We search 10 films with (010) faces for one with an ionisation energy of 6.669 eV, within 0.100 eV. One candidate at a time is calculated with PBEsol in Quantum ESPRESSO. Before choosing, we collect what is already known. Earlier calculations provide the mean nearest-neighbour distance for each candidate:

| candidate | crystal structure | film | mean nearest-neighbour distance (Å) |
|---|---|---|---|
| Si2N2O(010) | Cmc2_1 | 8.3 Å | 1.65 |
| LaY3O6(010) | Cm | 5.5 Å | 2.17 |
| Cd3HgTe4(010) | Cm | 6.9 Å | 2.77 |
| CuAsS(010) | Pnma | 3.8 Å | 2.20 |
| ScInN2(010) | Pmmn | 9.1 Å | 2.23 |
| CaCdS2O8(010) | Amm2 | 6.9 Å | 1.62 |
| ZnCd3Se4(010) | Cm | 10.5 Å | 2.51 |
| Si2GeC(010) | Cm | 8.5 Å | 1.99 |
| NaCoF4(010) | Cmmm | 3.6 Å | 1.96 |
| HfMoO5(010) | Cm | 5.7 Å | 1.82 |

Earlier results for films with (010) faces show that those with a larger mean nearest-neighbour distance mostly have a lower ionisation energy. This rule guides the choice of the next candidate. Starting with ZnCd3Se4(010), we obtain 5.749 eV. The value is short of the target, so a crystal with a smaller mean nearest-neighbour distance comes next. For CuAsS(010), with 2.20 Å, the result is 5.037 eV. The result for CuAsS(010) moved away from the target, against the rule of thumb. So the mean nearest-neighbour distance does not decide everything. The search continues. To raise the result, we choose a smaller mean nearest-neighbour distance. The candidate Si2N2O(010) (1.65 Å) gives 6.587 eV. No further crystals need to be checked, because this result is within the tolerance. This crystal is the one that was looked for.